Using PBEsol in ABINIT, runs on BaTiO3 (cubic perovskite) are made at several values of strain along [111] under uniaxial stress until the uniaxial stress comes to 9.1 GPa, within 0.9 GPa. It should be recorded that runs were possible at -3, -1.5, +1.5 and +3 % and at no other settings.

Starting at +1.5 %, the calculation yielded 4.5 GPa. The present result is too low, and because more stretching needs more tensile stress, the appropriate side of the range is clear. The next run, at +3 %, returned 8.8 GPa. The run at +3 % gives 8.8 GPa, which satisfies the target. This concludes the search, which required two runs.